**Finding the strain along [010] under uniaxial stress that gives Zn5Te2S3 (C2) a wanted volume per atom**

For Zn5Te2S3 (C2), the volume per atom is to be brought to 23.650 Å³, within 0.010 Å³, by choosing the strain along [010] under uniaxial stress. Calculations with PET-OMat-S in UPET at different settings settle the question. Calculations are available only at 0, +1, +2 and +3 %, so the answer has to be chosen from among these settings.

The first run, at +2 %, gives 23.725 Å³. We know that stretching a crystal usually gives it more volume. With the value so far too high, this tells us to continue with 0 %, and that run yields 23.587 Å³.

The linear estimate from the last two runs is about +0.9 %, so the next run is at the nearest available setting, +1 %. It gives 23.656 Å³. This is within the tolerance, so the search ends here after three runs.

The table below lists every run described above, in the order in which it was carried out.

| strain (%) | volume per atom (Å³) |
|---|---|
| 2 | 23.725 |
| 0 | 23.587 |
| 1 | 23.656 |